Search over strain along [1-100] under uniaxial stress for a target mean nearest-neighbour distance of Al4AsP3 (R3m)

At which strain along [1-100] under uniaxial stress does the mean nearest-neighbour distance of Al4AsP3 (R3m) reach 2.383 Å, within 0.001 Å? SevenNet-l3i5 calculations in SevenNet 0.13.0 answer this. Runs can be done only at -3, -2, -1 and 0 %.

Starting point: -2 %, giving 2.379 Å. So far the result is too low, and stretching a crystal usually moves its atoms apart. The search therefore moves to 0 % and obtains 2.387 Å. The linear estimate from the last two runs is about -1.0 %, so the next run is at -1 %, the closest available setting: 2.383 Å. That meets the target 2.383 Å within the tolerance. Search complete after three runs.